**Density among crystals of three elements**

We look for a crystal with a density of 5.165 g/cm³, allowing 0.500 g/cm³. There are 12 candidates, all crystals of three elements. The calculations use r2SCAN in GPAW 26.7.0, one candidate at a time.

Each candidate's mean atomic mass is known in advance. It is given below.

| candidate | mean atomic mass (u) |
|---|---|
| Li2NiH4 (I4/mmm) | 11 |
| In2SbN (P3m1) | 91 |
| TiGa5Cu2 (I4/mmm) | 65 |
| Au4PbBi (F-43m) | 201 |
| Ta6CN2 (P312) | 125 |
| NaLiS (P6_3/mmc) | 21 |
| Si5Sn2C (Cmm2) | 49 |
| GaBAs2 (R3m) | 58 |
| Cd4Se3S (P3m1) | 90 |
| Na3AsS4 (P-43m) | 34 |
| Al2PN (P-3m1) | 25 |
| AgBiTe2 (R-3m) | 143 |

The rule for crystals of three elements is simple. A higher mean atomic mass mostly comes with a higher density. So mean atomic mass guides the search. Start with NaLiS. The result is 1.939 g/cm³. Below the target. The next candidate, TiGa5Cu2, has a higher mean atomic mass of 65 u. It gives 7.545 g/cm³. Linear estimate for the mean atomic mass: about 46 u. Nearest remaining candidate: Si5Sn2C, with 49 u. Result: 3.965 g/cm³. A straight line through the last two results puts the target at a mean atomic mass of about 54 u. Of those left, GaBAs2 comes nearest, with 58 u. It gives 5.246 g/cm³. This is the crystal we were looking for.